The question is which biaxial strain in its plane brings the film height of VGe2As (single layer) to 4.06 Å, within 0.01 Å. Calculations with PBE in VASP answer it. The set of possible settings is limited to -1, -0.5, 0, +0.5 and +1 %.

First setting: -0.5 %. Result: 4.12 Å.

The value exceeds the target. One run cannot show which way to go. A second run at +0.5 % gives 4.07 Å. This meets the target of 4.06 Å within the tolerance. The search stops after two runs.